Calculations with SevenNet-0, run in SevenNet 0.13.0, are used here to find which of 11 crystals of space group P4/mmm has a Young's modulus of 211.5 GPa, within a tolerance of 5.0 GPa, testing one candidate at a time. Here is the formation energy for each candidate, as found in earlier calculations.

```
candidate,formation energy (eV/atom)
Al4Ni3Ag,-0.496
TaRhIr2,-0.683
Mn6AlGaC2,-0.200
NaLaTi2O6,-3.078
LiAgO,-0.936
Mn2FePt9,-0.262
SrCa6Si,-0.045
KNaTa2O6,-2.688
AlNi6Ru,-0.203
GdYN2,-1.664
Cr5Ni4Pt,0.019
```

The choice of candidates is guided by what earlier results show for crystals of space group P4/mmm: a higher formation energy usually comes with a lower Young's modulus. For AlNi6Ru, tried first, the Young's modulus is 196.8 GPa. Since the value falls short, the search moves to Al4Ni3Ag, whose formation energy of −0.496 eV/atom is lower. It gives 96.0 GPa. With Al4Ni3Ag, the value went the wrong way despite the rule of thumb. Clearly the formation energy is not the only factor, and the search continues. To bring the value up toward the target, we take KNaTa2O6, with a lower formation energy of −2.688 eV/atom. Its result is 267.8 GPa. Following a straight line through the latest pair of results gives a formation energy of about −1.970 eV/atom. At −1.664 eV/atom, GdYN2 is the closest candidate left, and it gives 213.2 GPa. The calculation for GdYN2 gives 213.2 GPa, close enough to 211.5 GPa, and the search ends after four runs.